The pressure giving a lattice parameter a of 3.550 Å ± 0.003 Å for YNbO4 (P-4m2) is sought. Runs are made with PBEsol in Quantum ESPRESSO 7.5. Only the settings 0, 3, 6 and 12 GPa are available for calculation.

Run 1, at 0 GPa: 3.556 Å.

Result so far: too high. It is known that pressure usually shortens the lattice parameters. Accordingly, 3 GPa was run next and gave 3.542 Å.

Neither 0 GPa nor 3 GPa gives a result within the tolerance, although the target of 3.550 Å lies between their results and no setting exists between the two. Closest result: 3.556 Å, for 0 GPa. The target would be reached at about 1.3 GPa on a straight line between the two results.